**Finding the biaxial strain in the (0001) plane at which Mn2NiAuSb2 (R3m) reaches a given volume per atom**

At what biaxial strain in the (0001) plane does the volume per atom of Mn2NiAuSb2 (R3m) reach 19.53 Å³, to within 0.02 Å³? We answer this with calculations using PBE in VASP. Runs are available only at -1, -0.5, 0, +0.5 and +1 %, and no intermediate settings may be used.

Starting at 0 %, we find 19.74 Å³.

So far the value is too high. Since stretching a crystal usually gives it more volume, the next setting should lie on the side that corrects this, and we therefore try -0.5 %, which gives 19.64 Å³.

A straight line through the last two runs reaches the target at about -1.05 %. The nearest available setting is -1 %, and it gives 19.54 Å³.

This falls within the tolerance, and with it the search ends after three runs in all.